We search for the share of Li replaced by Na that brings the volume per atom of LiH (rock salt) to 8.9 Å³ ± 0.3 Å³, using PBEsol in SIESTA. Only 0, 25, 50, 75 and 100 % can be used as settings for the runs.

We start at 25 % and obtain 9.6 Å³. The result is above the target. A run at 0 % shows which way to move, giving 8.0 Å³. No available setting reaches the target of 8.9 Å³ within the tolerance. The target lies between the results at the neighbouring settings 0 % and 25 %, but neither is close enough. The closest is 25 %, with 9.6 Å³. A straight line between the two results reaches 8.9 Å³ at about 14 %.